In this example we search 9 crystals of space group P4/mmm for one with a shear modulus of 52.4 GPa, within 3.0 GPa. Each candidate's shear modulus is calculated in turn with PET-OMat-S in UPET. Earlier calculations give the mean nearest-neighbour distance for every candidate, as shown here.

```
candidate    mean nearest-neighbour distance (Å)
Mn3Zn2Ga                                    2.64
CsRbAu2                                     3.68
Zr2ZnPd                                     2.90
Al6Co3PtRu2                                 2.53
LiBi                                        3.21
Ba2SeS                                      3.29
Sc2Ga8Cu                                    2.72
Zn2AuRe                                     2.73
Sc3InN4                                     2.24
```

We can use earlier results for crystals of space group P4/mmm here: those with a larger mean nearest-neighbour distance mostly have a lower shear modulus, so this guides the choice.

The first candidate is LiBi. Its shear modulus comes out as 8.0 GPa. The result is below the target, so the next candidate should have a smaller mean nearest-neighbour distance. We choose Mn3Zn2Ga, with 2.64 Å, and get 66.1 GPa. Using a linear estimate from the last two results, the target should lie at a mean nearest-neighbour distance of about 2.77 Å. The nearest candidate left is Zn2AuRe, at 2.73 Å, which gives 30.6 GPa. That is too low, so we pick a crystal with a smaller mean nearest-neighbour distance: Sc2Ga8Cu, whose mean nearest-neighbour distance is 2.72 Å. It gives 30.7 GPa. Here the search finishes, and it has not turned up the crystal we wanted. Based on our results and on the rule used to choose candidates, a mean nearest-neighbour distance between 2.64 Å and 2.72 Å would be expected, but none of the candidates still untried has one. Of everything we computed, Mn3Zn2Ga's value of 66.1 GPa was the closest.